## Al3GaAs2P2 (Pm) and strain along [001] under uniaxial stress: a step-by-step search for a wanted mean nearest-neighbour distance

Suppose we want the mean nearest-neighbour distance of Al3GaAs2P2 (Pm) to be 2.398 Å, within 0.001 Å. At which strain along [001] under uniaxial stress does this happen? We find out through calculations with PET-OMAD-S, run in UPET. Only 0, +0.8, +1.6 and +2.4 % are available as settings for the runs, and any answer must be chosen from among them.

A first run at 0 % gives us 2.390 Å. With a value that is too low, we can use what physics tells us to pick the next setting. In this case stretching a crystal usually moves its atoms apart, which points toward +1.6 %, and that setting gives 2.398 Å. This is close enough to 2.398 Å to count as a match, so no further runs are needed. In total we made two runs.